The question is which of these 11 crystals that contain zirconium has a transverse speed of sound of 3.823 km/s, within 0.070 km/s. The transverse speed of sound is calculated with PET-OMAD-S in UPET, one candidate at a time. Earlier calculations give the mean nearest-neighbour distance for every candidate, listed below.

| candidate | mean nearest-neighbour distance (Å) |
|---|---|
| ZrTi2VSi4 (Pmmm) | 2.5804 |
| ZrTi2W3N6 (P3m1) | 2.1574 |
| ZrSnO3 (cubic perovskite) | 2.2336 |
| Zr3HfN4 (P-6m2) | 2.2591 |
| ZrPt (Cmcm) | 2.7502 |
| Zr2HfN3 (P-6m2) | 2.2567 |
| ZrTiW2C4 (C2/m) | 2.1495 |
| ZrTa2B6 (R-3m) | 2.0024 |
| ZrTaN2 (P-3m1) | 2.2310 |
| ZrPdSn (half-Heusler) | 2.7303 |
| ZrSe2 (P2_1/c) | 2.6654 |

Earlier results for crystals that contain zirconium show that those with a larger mean nearest-neighbour distance mostly have a lower transverse speed of sound. That guides the choice of the next candidate.

The search begins with ZrTiW2C4, which gives 4.061 km/s. To bring the value down, the next candidate has a larger mean nearest-neighbour distance: ZrTaN2 (2.2310 Å). The result is 3.867 km/s. With this result inside the tolerance, the search is complete after two runs.